For Fe5Co3 (C2/m), the biaxial strain in the (001) plane is sought that gives a strain normal to the plane of 1.11 %, with a tolerance of 0.20 %. All runs use PBEsol in VASP. No setting other than -2.4, -1.2, +1.2 and +2.4 % can be used in the runs.

First setting: +1.2 %. Result: −0.90 %.

The current result is too low. It is known that a crystal that is stretched in a plane usually gets thinner across it, so the search moves to −2.4 %, where the value is 2.01 %.

Drawing a straight line through the two latest results puts the target near −1.3 %, so the next run is at −1.2 %. It gives 0.97 %.

The value is within the tolerance, which ends the search after three runs.